**A crystal with the chosen formation energy among crystals of space group C2/m**

Goal: a formation energy of −1.0808 eV/atom, within 0.0900 eV/atom, among 10 crystals of space group C2/m. The formation energy comes from PBE calculations in VASP, one candidate at a time.

The candidates and their known mean atomic masses are:

| candidate | mean atomic mass (u) |
|---|---|
| LaMg2NbO6 | 37.6 |
| Li2Ag5 | 79.0 |
| NbW3Si6Ge2 | 79.8 |
| Na2LiRh3O6 | 38.1 |
| Tb7Cr4B9 | 70.9 |
| Mg5CuO6 | 23.4 |
| YScGaN3 | 40.9 |
| Li6Br3N | 29.5 |
| La4Co2Sn5 | 115.2 |
| HfTaNb2N4 | 75.2 |

Among crystals of space group C2/m, the mean atomic mass and the formation energy have mostly risen together in earlier results: where the mean atomic mass is higher, the formation energy is usually higher. The search uses this as a guide. Starting with Na2LiRh3O6, the formation energy is −1.1726 eV/atom. Too low, so I pick YScGaN3, whose mean atomic mass is higher at 40.9 u. Its result is −1.1260 eV/atom. This is the crystal that was looked for, so the search ends here.